### Rb2Se (antifluorite): finding the biaxial strain in the (110) plane that gives the wanted minimum direct gap

We want the minimum direct gap of Rb2Se (antifluorite) to be 1.88 eV, give or take 0.01 eV. The setting we change is the biaxial strain in the (110) plane. Each run is a PBEsol calculation in Elk 10.4.9. The geometry of each crystal was relaxed earlier, using PBE. Keep the available settings in mind. They are 0, +0.8, +1.6 and +2.4 %, and nothing in between.

The first try is at 0 %, and it gives 1.99 eV. Since the first setting was at the end of the list and gave a value that is too high, the remaining settings all lie on one side. We take +0.8 %. The result is 1.96 eV. A straight line through the last two points meets the target at roughly +2.93 %. So we try +2.4 % next. The result is 1.88 eV. That falls within the tolerance. We are done after three runs.

All the runs above are gathered in the next table. The order is the order in which they were run.

| strain (%) | minimum direct gap (eV) |
|---|---|
| 0 | 1.99 |
| 0.8 | 1.96 |
| 2.4 | 1.88 |